The question is at which biaxial strain in the (001) plane the strain normal to the plane of In2AsP (P-4m2) reaches 1.39 %, within 0.30 %. Calculations with PBEsol in the unnamed plane-wave code answer it. The set of accessible settings is limited to -2.4, -1.2, +1.2 and +2.4 %.

The first run is made at +1.2 %. It gives -1.33 %. The current value is too low. It is known that a crystal that is stretched in a plane usually gets thinner across it. The next setting is chosen on that basis. The run uses -2.4 %. It gives 2.62 %. A straight line through the last two runs reaches the target at about -1.3 %. The nearest available setting is -1.2 %. It gives 1.32 %. The tolerance is met. The search concludes with three runs in total.

All runs from this protocol are collected in the following table. They appear in the order of execution.

| strain (%) | normal strain (%) |
|---|---|
| 1.2 | -1.33 |
| -2.4 | 2.62 |
| -1.2 | 1.32 |